At what pressure does the lattice parameter c of Mn4FeCo4Ni4Cu3 (I4mm) come to 11.0622 Å, within 0.0100 Å? Calculations with PBE in the unnamed code provide the answer. I could run the calculations only at the following settings: 0, 2.5, 5 and 10 GPa.

I began at 0 GPa, which gave 11.1263 Å. It is known that pressure usually shortens the lattice parameters. Because the current value was too high, this pointed to 2.5 GPa as the next setting, and the run there gave 11.0678 Å. The result meets the target of 11.0622 Å within the tolerance, which ended the search after two runs.